Screening crystals of three elements for a target effective hole mass

Goal: find a crystal among 13 crystals of three elements with an effective hole mass of 1.3 mₑ ± 0.1 mₑ. Each candidate gets its own MS2 run in VASP.

Earlier calculations give the band gap of every candidate, listed below.

| candidate | structure | band gap (eV) |
|---|---|---|
| SiGe3O8 | Immm | 2.50 |
| AlInP2 | P3m1 | 1.80 |
| CsSnCl3 | cubic perovskite | 0.84 |
| Al2AsP | R3m | 1.73 |
| CsGeCl3 | cubic perovskite | 1.00 |
| SrMg2N2 | P-3m1 | 2.11 |
| BiSeBr | Pnma | 1.77 |
| KNbS3 | R3m | 0.62 |
| Si3SnO8 | P3m1 | 3.47 |
| CaMg2N2 | P-3m1 | 2.41 |
| SrSb2O6 | P-31m | 3.41 |
| CsBiS2 | R-3m | 1.47 |
| InBN2 | P-4m2 | 0.86 |

Past results on crystals of three elements point one way. A larger band gap usually comes with a larger effective hole mass, and that helps decide what to try.

Candidate 1 is CsBiS2, with an effective hole mass of 0.9 mₑ. The result is below the target, so the next candidate should have a larger band gap. AlInP2 has 1.80 eV and comes out at 0.3 mₑ. With AlInP2, the result moved off target despite its band gap. The search goes on. To bring the value up I chose SiGe3O8, with a larger band gap (2.50 eV). It gives 1.3 mₑ. So this crystal is the one, and no further candidates need checking.